Search among crystals of space group Cmmm for a given Debye temperature

Target: a Debye temperature of 335.30 K, within 9.00 K. Candidates: 8 crystals of space group Cmmm. Method: PET-OMat-S in UPET, one candidate at a time.

For each candidate, the mean nearest-neighbour distance is known from earlier calculations. The table shows these values.

```
candidate  mean nearest-neighbour distance (Å)
YFe2ReSi2                               2.4983
NbSi3C4                                 2.0562
LaNi2Cu3                                2.5492
Al3Sn                                   3.0172
Y2MgNiAu                                2.8250
MgCdF4                                  2.0652
AlRe2B2                                 2.1291
Mn2Co2N                                 1.8994
```

The search relies on a rule for crystals of space group Cmmm. From earlier results, those with a larger mean nearest-neighbour distance mostly show a lower Debye temperature.

1. The first candidate is Al3Sn. Its Debye temperature comes out as 288.02 K.
2. The result is below the target. Next is LaNi2Cu3, whose mean nearest-neighbour distance is smaller, at 2.5492 Å. It gives 323.67 K.
3. A linear estimate from the last two results gives a mean nearest-neighbour distance of about 2.3965 Å. The closest remaining candidate is YFe2ReSi2, at 2.4983 Å. The result is 427.13 K.

No crystal was found. The mean nearest-neighbour distance of the wanted crystal is expected to lie between 2.4983 Å and 2.5492 Å, given the results and the rule that guided the search. None of the remaining candidates falls there. The nearest value came from LaNi2Cu3: 323.67 K. The search used three runs in total.